# The density of states near the Fermi level of films that contain lanthanum: locating a target value

Exercise: which of 13 films that contain lanthanum has a density of states near the Fermi level of 2.38 states/eV per atom, within 0.06 states/eV per atom? The density of states near the Fermi level is calculated with PBE in the unnamed code, one candidate at a time.

We already know the mean nearest-neighbour distance of every candidate from earlier calculations. The values are as follows.

```
candidate          crystal structure                     film  mean nearest-neighbour distance (Å)
LaC2(110)                          –  14 Å, La at the surface                                 1.74
LaI(11-20)                 NiAs type                    9.9 Å                                 3.26
LaCu2Si2(100)                 I4/mmm                    8.3 Å                                 2.53
LaY(11-20)                      P3m1                    5.5 Å                                 3.46
LaNiSi(100)                   I4_1md                   10.5 Å                                 2.56
LaInPt(10-10)                  P-62m                   13.4 Å                                 2.92
La3Ce2C10(110)                     –  14 Å, Ce at the surface                                 1.75
LaPd3(111)                Cu3Au type                    4.9 Å                                 2.85
La2In4Te3Se3(110)                  –   9 Å, La at the surface                                 3.04
LaScTe(100)                        –   9 Å, Sc at the surface                                 3.13
LaIrGe3(100)                    I4mm                    8.9 Å                                 2.60
La6MgIn(010)                      Cm                    3.8 Å                                 3.32
LaMn2Si2(101)                 I4/mmm                    7.5 Å                                 2.47
```

For films that contain lanthanum, earlier results link the two properties: a larger mean nearest-neighbour distance mostly comes with a higher density of states near the Fermi level. This tells us which candidate to try. The first candidate is LaCu2Si2(100). Its density of states near the Fermi level comes out as 0.51 states/eV per atom. Too low. We move to a larger mean nearest-neighbour distance and choose LaY(11-20) (3.46 Å). This gives 2.37 states/eV per atom. This is the crystal sought. We found it after two runs.